## Reaching a set Poisson's ratio in NaH (rock salt) by changing the share of Na replaced by K

Target: a Poisson's ratio of 0.177 for NaH (rock salt), with a tolerance of 0.002. We vary the share of Na replaced by K and calculate each case with PBEsol+D3 in SIESTA 5.4.2. The settings we can actually compute are 0, 25, 50, 75 and 100 %, and no others.

The first run, at 100 %, gives 0.197. The first run used an end of the available range and gave a value above the target. Only settings on one side remain, so 50 % is run next. It gives 0.193. That step went the right way but not far enough, so we go on to 25 %. It gives 0.177. This is close enough to 0.177, within the tolerance. The search ends after three runs.